# Search over thickness of a film with (001) faces for a given mean nearest-neighbour distance of VNi2 (Immm)

For VNi2 (Immm), the thickness of a film with (001) faces is varied until the mean nearest-neighbour distance is within 0.0007 Å of 2.4757 Å. The runs use PBEsol in SIESTA. The available settings are limited to 7.5, 11.3, 15 and 18.8 Å.

The search begins at 7.5 Å, which gives 2.4616 Å. Starting from an extreme setting gave a value that is too low. That leaves settings on one side only, and the next run, with 15 Å, gives 2.4737 Å. The last step went the right way but not far enough, so the next run is at 18.8 Å. It gives 2.4754 Å. This is within the tolerance, and the search ends here.